The aim is to establish the share of Ga replaced by Al for which the formation energy of Ga4GeSb2Te (I-42m) lies within 0.0006 eV/atom of −0.1629 eV/atom. To this end, runs at several settings were made with MACE-MPA-0 in MACE 0.3.16. Only the settings 0, 25, 50, 75 and 100 % are accessible to calculation.

At 0 %, the starting point, the result is −0.1651 eV/atom. The search began at a setting at the edge of the range, where the value proved too low. This leaves settings on a single side, of which 50 % comes next. Its result is −0.1618 eV/atom. A linear estimate from the last two results places the target near 33 %. The run is therefore made at 25 %, the closest setting available, and yields −0.1647 eV/atom. Although the target of −0.1629 eV/atom is enclosed by the results for 25 % and 50 %, two neighbouring settings, both miss the tolerance. The best available setting is therefore 50 %, with −0.1618 eV/atom. By linear interpolation, the target would be reached at about 41 %.